Which of the crystals of space group R-3m that contain cobalt meets the Fermi velocity requirement

The goal is a Fermi velocity of 2.6 ×10⁵ m/s, within 0.1 ×10⁵ m/s, and the candidates are 10 crystals of space group R-3m that contain cobalt. Calculations with PBE in VASP are done for one candidate at a time. The following table gives the mean nearest-neighbour distance of the candidates, based on earlier calculations.

\begin{tabular}{lr}
\hline
candidate & mean nearest-neighbour distance (Å) \\
\hline
TiCo & 2.487 \\
CoAg3 & 2.764 \\
Co3Pd & 2.498 \\
Co3Rh & 2.501 \\
Co2PtRh & 2.623 \\
CoPtTe2 & 2.531 \\
CoPt & 2.659 \\
MgCoO2 & 2.106 \\
CoRh & 2.610 \\
CoRu & 2.581 \\
\hline
\end{tabular}

The selection is guided by a trend seen in earlier results for crystals of space group R-3m that contain cobalt: a larger mean nearest-neighbour distance mostly comes with a higher Fermi velocity.

Starting with CoRu, the calculated Fermi velocity is 4.1 ×10⁵ m/s. This is too high, so the next candidate has a smaller mean nearest-neighbour distance: TiCo, whose mean nearest-neighbour distance is 2.487 Å. It gives 3.6 ×10⁵ m/s. That is too high. A candidate with a smaller mean nearest-neighbour distance is needed, so MgCoO2 (2.106 Å) comes next and gives 1.2 ×10⁵ m/s. Summary of the search: no match was found. The mean nearest-neighbour distance of the wanted crystal is expected to lie between 2.106 Å and 2.487 Å, based on the values obtained so far and the selection rule. The untried candidates all fall outside this range. The closest computed value is 3.6 ×10⁵ m/s, for TiCo.